We look for the biaxial strain in the (001) plane that brings the mean nearest-neighbour distance of TaCo3Ni3Mo (Pm) to 2.473 Å, within 0.002 Å, using PBE calculations in VASP 6.6.1. Only the settings -2.25, -1.5, -0.75 and 0 % are available for calculation.

We start at -2.25 % and obtain 2.458 Å. So far the result is too low, and physics points the way: stretching a crystal usually moves its atoms apart. The search therefore tries -0.75 % and obtains 2.485 Å.

A linear estimate from the last two results points to about -1.42 %. We run the closest setting, -1.5 %, and get 2.472 Å. This result lies close enough to the target of 2.473 Å, and the search ends after three runs.